I ask at which biaxial strain in the (110) plane the volume per atom of CsRbH2 (P4/mmm) reaches 24.873 Å³, within 0.090 Å³, and answer it with PBEsol calculations in VASP. Calculations can be done at -2.4, -1.2, 0, +1.2 and +2.4 % and at no other settings.

The run at −1.2 % comes first and gives 23.549 Å³. Because stretching a crystal usually gives it more volume, a value that is too low tells me which side to search. I choose +1.2 % and obtain 24.403 Å³. On a straight line through the last two runs the target lies at about +2.5 %, so I go to +2.4 %, the nearest setting on offer. It gives 24.827 Å³. This result lies close enough to 24.873 Å³, and the search ends after three runs.